This search seeks the strain along [0001] under uniaxial stress for which Li3N (P6/mmm) has a mean nearest-neighbour distance of 2.013 Å, with a tolerance of 0.001 Å. Each run is a PBEsol calculation performed in VASP 6.6.1. Within this study, a crystal can be evaluated at -1, -0.5, 0, +0.5 and +1 % only.

At 0 %, the initial calculation yields 2.004 Å. So far the value is too low. It is known that stretching a crystal usually moves its atoms apart. The search therefore moves to +0.5 %, and the result is 2.009 Å. According to a linear estimate based on the last two runs, the target should be met at about +0.90 %. At +1 %, the nearest setting that can be used, the result is 2.013 Å. This is within the tolerance around the target, and no further runs are needed. The search required three runs in total.

The runs described above are listed below in the order in which they were carried out.

```
strain (%)  mean nearest-neighbour distance (Å)
0                                         2.004
0.5                                       2.009
1                                         2.013
```